Task: find the pressure at which the lattice parameter c of TaPb2BiO6 (Pmm2) reaches 5.0553 Å, within 0.0400 Å. Each trial is a rev-vdW-DF2 calculation in VASP. You may choose from 0, 1.5, 3 and 6 GPa, and no other settings are possible.

At 6 GPa, the first run gives 4.9595 Å.

So far the result is too low, and it is known that pressure usually shortens the lattice parameters. The search therefore continues with 3 GPa and obtains 5.1721 Å.

The search ends without a match. The settings 3 GPa and 6 GPa are next to each other among those available, and 5.0553 Å falls between their results, but neither result is within the tolerance. The nearest is 6 GPa at 4.9595 Å, and a linear interpolation puts the target at roughly 4.6 GPa.